**Which biaxial strain in the (001) plane brings ScAs (rock salt) to the desired c-axis Drude plasma energy**

At which biaxial strain in the (001) plane does the c-axis Drude plasma energy of ScAs (rock salt) reach 3.070 eV, within 0.007 eV? To answer this I ran calculations with PBEsol in the unnamed plane-wave code. Only the settings -2.4, -1.2, +1.2 and +2.4 % can be run, and no values in between.

A first run at -1.2 % gave a value of 3.193 eV. Since the value was too high and the direction was not yet known, I made a second run at +2.4 %, obtaining 3.068 eV. As this is within the tolerance, no further runs were needed. The search took two runs in total. An interpolation between the runs puts the setting for exactly 3.070 eV at about +2.34 %.